Which of 11 films with (11-20) faces that contain arsenic has an ionisation energy of 5.719 eV, within 0.040 eV? The ionisation energy is calculated with HSE06@PBE in GPAW 26.7.0, one candidate at a time. All structures used here come from an earlier relaxation with LDA.

Earlier calculations give the following values of band gap for the candidates.

| candidate | crystal structure | film | band gap (eV) |
|---|---|---|---|
| In3AsP2(11-20) | P3m1 | 8.3 Å | 1.823 |
| LiAsO3(11-20) | R-3 | 9.6 Å | 4.781 |
| AlGaInAs3(11-20) | P3m1 | 4.1 Å | 2.321 |
| NaYAsBr(11-20) | R3m | 4.1 Å | 2.217 |
| Al2Ga2In2As5P(11-20) | – | 8 Å, P at the surface | 1.737 |
| Al2Ga2In2As5N(11-20) | – | 8 Å, N at the surface | 1.551 |
| Ga3AsP2(11-20) | P3m1 | 3.9 Å | 2.416 |
| Al2Ga2In2SbAs5(11-20) | – | 8 Å, Sb at the surface | 1.572 |
| Ga2AsP(11-20) | R3m | 7.8 Å | 1.684 |
| Al2AsP(11-20) | P3m1 | 5.9 Å | 1.800 |
| GaBSbAs(11-20) | R3m | 7.6 Å | 1.145 |

The choice is guided by a trend seen earlier for films with (11-20) faces that contain arsenic. Those with a larger band gap mostly show a higher ionisation energy.

Candidate 1 is Ga2AsP(11-20). The calculation gives 5.494 eV.

Below the target. Next is In3AsP2(11-20), with a band gap of 1.823 eV, which is larger. The calculation gives 5.476 eV.

The result for In3AsP2(11-20) moved away from the target, against the rule of thumb. So band gap alone does not settle it, and the search goes on. Since the value lies below the target, we take NaYAsBr(11-20), whose band gap is larger at 2.217 eV. Its result is 4.662 eV.

NaYAsBr(11-20) does not follow the rule of thumb: its result is further from the target. Other factors besides band gap play a part, so we go on. Since the value lies below the target, we take Ga3AsP2(11-20), whose band gap is larger at 2.416 eV. Its result is 5.853 eV.

That is above the target, so the next candidate has a smaller band gap: AlGaInAs3(11-20), at 2.321 eV. It gives 5.703 eV.

That matches the target 5.719 eV within the tolerance, and the search ends after five runs.